**Search among crystals that contain indium for a specified minimum direct gap**

The task is to find, among 15 crystals that contain indium, one whose minimum direct gap equals 1.4 eV within 0.1 eV. Each candidate is calculated in turn with GPAW at the HSE06@PBE level. The crystal structures were relaxed beforehand with PBE+D3(BJ).

Each candidate is listed with its mean atomic mass, which is known beforehand.

| candidate | structure | mean atomic mass (u) |
|---|---|---|
| Ga2In2TeS3 | Cm | 74 |
| In4TeSeS2 | Cm | 91 |
| Ga2In6Se5S3 | Pm | 82 |
| InB5N6 | R32 | 21 |
| Ga2In2SeS3 | P3m1 | 68 |
| Ga4In4Se5S3 | P3m1 | 77 |
| GaIn3Se3S | Pm | 85 |
| In3TeSeS | Cm | 97 |
| GaIn3S4 | Cm | 68 |
| GaIn5Se5S | P3m1 | 89 |
| GaIn5Te2Se4 | Cm | 101 |
| In4SeS3 | P3m1 | 79 |
| Ga2In4Se5S | Cm | 85 |
| Ga5InTe5Se | Cm | 98 |
| GaInS2 | Pm | 62 |

Earlier results for crystals that contain indium show that a higher mean atomic mass mostly goes with a smaller minimum direct gap. This is used to guide the choice of candidates.

The first crystal calculated is In4TeSeS2, with a minimum direct gap of 1.1 eV. The value falls short of the target. Next, Ga2In4Se5S is chosen for its lower mean atomic mass (85 u), and 1.1 eV is obtained. Since the result is too low, a lower mean atomic mass is required. The candidate In4SeS3 (79 u) gives 1.4 eV. The search is ended here, since this crystal is the one sought. It was found after three runs.